### In2O3 (R-3c): setting the volume per atom by share of In replaced by Ga

Goal of this search: a volume per atom of 12.0 Å³ for In2O3 (R-3c), with a tolerance of 0.2 Å³. The setting varied is share of In replaced by Ga. Calculations use PBEsol+D3(BJ) in SIESTA 5.4.2. Only a limited set of settings is available. It consists of 0, 25, 50, 75 and 100 %.

The search begins at 50 %, with a result of 11.0 Å³. That is too low. One run does not show which way to go. So a second run follows at 100 %. It gives 9.7 Å³. Next comes a linear estimate. The last two runs point to about 12 %. At 0 %, the closest setting, the result is 12.8 Å³. A straight line through the last two runs reaches the target near 26 %. The closest available setting is 25 %. It gives 11.9 Å³. The result matches 12.0 Å³ within the tolerance. We stop here.